This search looks for a crystal with a minimum direct gap of 2.1 eV, within 0.2 eV, among 10 crystals that contain silicon. Each candidate is calculated separately with MS2 as implemented in GPAW. Before these calculations, all structures were relaxed with PBEsol.

The mean atomic mass of each candidate is already known and is listed below.

```
candidate   structure  mean atomic mass (u)
Ru2SiGe          P2_1                    76
Si3Ge3N8          P-6                    30
Si3GeC4          P3m1                    26
HfSiO4          F-43m                    45
SiSnC2          P-4m2                    43
SiO2           P3_121                    20
ZrHfSi2O8       I-4m2                    38
SiSe2          P3_121                    62
ScInSiGeO7         P1                    34
SiGe            P-3m1                    50
```

Earlier results show that for crystals that contain silicon the minimum direct gap is mostly smaller when the mean atomic mass is higher. The choice of candidates follows this trend. For the first candidate, ZrHfSi2O8, the minimum direct gap comes out as 5.6 eV. This is above the target, so a crystal with a higher mean atomic mass is taken next: SiSe2, with a mean atomic mass of 62 u. It gives 2.1 eV. This meets the target: SiSe2 gives 2.1 eV, after two runs.